For CsLiCoF4 (P4/mmm), I searched for the pressure that gives a mean nearest-neighbour distance of 2.128 Å within 0.002 Å, using calculations with r2SCAN in the unnamed plane-wave code. I could only run the calculations at 0, 1.5, 3 and 4.5 GPa.

At 0 GPa, where I began, the value came out as 2.159 Å. Because pressure usually brings the atoms closer together, and my value was too high, I tried 1.5 GPa next and obtained 2.142 Å.

From a linear estimate based on the last two runs, the target should be at about 2.7 GPa. I ran the closest available setting, 3 GPa, and got 2.128 Å. That is close enough to the target of 2.128 Å, and the search ended after three runs.